## On the thickness of a film with (001) faces needed for a given work function in TaC (rock salt)

For TaC (rock salt), the aim is a work function of 3.46 eV, within 0.01 eV, and the thickness of a film with (001) faces needed for it is sought through calculations with MS2 in GPAW 26.7.0. The crystal structures had been relaxed with PBEsol before these calculations. Runs could be performed at 4.4, 6.7, 8.9 and 11.1 Å and at no other settings.

At 4.4 Å, the first run yields 3.27 eV. With the first run placed at the extreme end of the range and its result too low, the search could only move in one direction. 6.7 Å was therefore tried next, giving 3.46 eV. That result is within the tolerance, and no further runs were needed.